Which share of As replaced by P brings the longitudinal speed of sound of GaAs (zinc blende) to 5.410 km/s, within 0.060 km/s? PBEsol calculations in VASP 6.6.1 are made at several settings to find out. Runs are available only at 0, 25, 50, 75 and 100 %.

The first run, at 25 %, gives 5.157 km/s. The first value falls short of the target. A run at 50 % is needed to show the direction and yields 5.438 km/s.

With 5.438 km/s at 50 %, the target of 5.410 km/s is met after two runs. The runs, interpolated, put exactly 5.410 km/s at about 47.5 %.